Selecting one of the sheets that contain arsenic by its ionisation energy

We looked for a crystal with an ionisation energy of 6.00 eV, within 0.05 eV, among 8 sheets that contain arsenic. Each candidate was calculated in turn with PBE+D3(BJ) in GPAW. Values of the band gap, known for each candidate from earlier work, are given in the table below.

```
candidate             form  band gap (eV)
Bi2SbAsTe5Se  single layer           0.54
SbAsTe2Se         2 layers           0.54
AsP           single layer           0.62
AsI3              4 layers           1.95
BiAsTe2Se     single layer           0.76
As2Se3            4 layers           0.63
Bi4AsTe4Cl    single layer           0.28
BiAsN2F2          2 layers           2.29
```

The selection was guided by earlier results for sheets that contain arsenic, in which the ionisation energy was mostly higher where the band gap was larger. The search began with As2Se3, which gave 5.09 eV. As the value was below the target, AsI3 was calculated next, having a larger band gap, 1.95 eV. It gave 6.02 eV. The crystal examined last was accordingly the one being looked for.